Finding the right strain along [0001] under uniaxial stress for a chosen volume per atom in Si7SnC8 (R3m)

The question here is which strain along [0001] under uniaxial stress brings the volume per atom of Si7SnC8 (R3m) to 10.80 Å³, within 0.01 Å³. We answer it with PET-OMAD-S+D3(BJ) calculations in UPET. The possible settings are -1.5, -1, -0.5 and 0 %. Runs at other values are not an option.

The search opens at -0.5 %, with a result of 10.76 Å³. With the current value too low, we can use a simple physical fact. Stretching a crystal usually gives it more volume. Following this, the search moves to 0 % and obtains 10.80 Å³. That is within the tolerance, so the search ends here after two runs.